Finding a crystal with a given elastic constant C11 among crystals that contain indium

The search covers 9 crystals that contain indium, with the goal of an elastic constant C11 of 82 GPa within 4 GPa. One candidate at a time is calculated with SevenNet-0, run in SevenNet 0.13.0. The formation energy of each candidate is already known from earlier calculations and is listed in the table below.

```
candidate      structure  formation energy (eV/atom)
GaInS3               R3c                       -0.48
InNi2Sb            P-6m2                       -0.22
ScInCu2O4           P312                       -1.79
AlInHg      half-Heusler                        0.14
AlGaIn2Se6         P-6m2                       -0.50
AlInS3               R3c                       -0.74
AlGaIn2O6             R3                       -1.98
InAuPdSn            P3m1                       -0.38
GaIn2As2P           P3m1                       -0.26
```

In earlier results for crystals that contain indium, candidates with a higher formation energy have mostly had a lower elastic constant C11. This is used here to narrow the choice.

The search starts with AlInS3. Its calculated elastic constant C11 is 129 GPa. To bring the value down toward the target, we move to a higher formation energy with InAuPdSn, whose formation energy is -0.38 eV/atom. Its result is 86 GPa. That value is close enough to the target of 82 GPa, so this crystal is the one sought.